# Searching crystals that contain arsenic for a target volume per atom

We seek, among 10 crystals that contain arsenic, a crystal whose volume per atom equals 22.3 Å³ to within 0.3 Å³, calculating the volume per atom of each candidate in turn with SIESTA 5.4.2 using PBE+D3.

The table below gives the mean atomic mass of each candidate, which is known beforehand.

```
candidate      structure  mean atomic mass (u)
ZnGeAsP       I2_12_12_1                    61
AlGa3In2As6         P31m                    76
Al2GaAsP2          I-4m2                    43
Ga2In3Sb3As2         R3m                   100
Ga3In2As5             C2                    81
Ga3InSb3As          Amm2                    96
AlGa4As4P          I-4m2                    64
Ga3AlAs4            P3m1                    67
Ga5InSb3As3           Cm                    88
AlGa4As5             I-4                    68
```

Earlier results for crystals that contain arsenic show that those with a higher mean atomic mass mostly have a larger volume per atom, and this trend guided the choice of candidates.

Calculated first, Al2GaAsP2 has a volume per atom of 21.6 Å³.

Because the last value is too low, ZnGeAsP is chosen next for its higher mean atomic mass of 61 u, yielding 21.9 Å³.

Joining the last two results by a straight line suggests a mean atomic mass near 85 u. The nearest remaining candidate is Ga5InSb3As3, with 88 u, for which the result is 27.7 Å³.

The linear estimate points to a mean atomic mass of about 63 u, and among the crystals still available AlGa4As4P, at 64 u, lies closest. It gives 23.0 Å³.

In this case the search was unsuccessful. Its guiding rule and the data gathered indicate that the wanted crystal would have a mean atomic mass between 61 u and 64 u. Because no untested candidate lies within that interval, the search stopped at this point, with ZnGeAsP's value of 21.9 Å³ as the nearest result.